Target: a formation energy of -0.69 eV/atom, within 0.10 eV/atom. Candidates: 16 crystals of space group C222. Method: PBEsol in VASP, one candidate at a time. Earlier calculations give the volume per atom of every candidate. The values are listed below.

```json
[
  {"candidate": "TiAl8Cu3", "volume per atom (Å³)": 15.5},
  {"candidate": "Zr2TiSnO8", "volume per atom (Å³)": 13.4},
  {"candidate": "Y3AlGaIn3N8", "volume per atom (Å³)": 12.5},
  {"candidate": "Ti2Al4W3", "volume per atom (Å³)": 15.5},
  {"candidate": "Al8CuPtIr2", "volume per atom (Å³)": 15.5},
  {"candidate": "TiAl8Ag3", "volume per atom (Å³)": 17.5},
  {"candidate": "Ti2TaSi6", "volume per atom (Å³)": 14.0},
  {"candidate": "ZrHfTi2O8", "volume per atom (Å³)": 12.7},
  {"candidate": "HfTi2MoO8", "volume per atom (Å³)": 12.3},
  {"candidate": "TiAl8Au3", "volume per atom (Å³)": 17.4},
  {"candidate": "Y2Fe3CoB4", "volume per atom (Å³)": 11.8},
  {"candidate": "ZrHfCo2Ni2Si4", "volume per atom (Å³)": 13.2},
  {"candidate": "Ti2NbGe6", "volume per atom (Å³)": 15.6},
  {"candidate": "Y2Sc5AlN8", "volume per atom (Å³)": 11.7},
  {"candidate": "Cd2TeSe", "volume per atom (Å³)": 31.1},
  {"candidate": "Si2CO6", "volume per atom (Å³)": 11.6}
]
```

The choice follows a trend seen in earlier results for crystals of space group C222. When the volume per atom is larger, the formation energy is mostly higher too.

The search begins with Ti2NbGe6, which gives -0.50 eV/atom. This is too high. So a crystal with a smaller volume per atom is next: TiAl8Cu3, with 15.5 Å³. It gives -0.07 eV/atom. The result for TiAl8Cu3 moved away from the target, against the rule of thumb. So volume per atom is not all that counts. The search goes on. As the value is above the target, ZrHfCo2Ni2Si4 is chosen next for its smaller volume per atom of 13.2 Å³, and it gives -0.84 eV/atom. The last two results give a linear estimate: a volume per atom of about 13.6 Å³. Of the candidates left, Zr2TiSnO8 is closest, at 13.4 Å³. It gives -2.95 eV/atom. Against the rule of thumb, Zr2TiSnO8 moved away from the target. Other factors than volume per atom matter too. We go on. To bring the result up, we choose Ti2TaSi6, whose volume per atom is larger at 14.0 Å³. The calculation gives -0.65 eV/atom. This is the crystal the search looked for.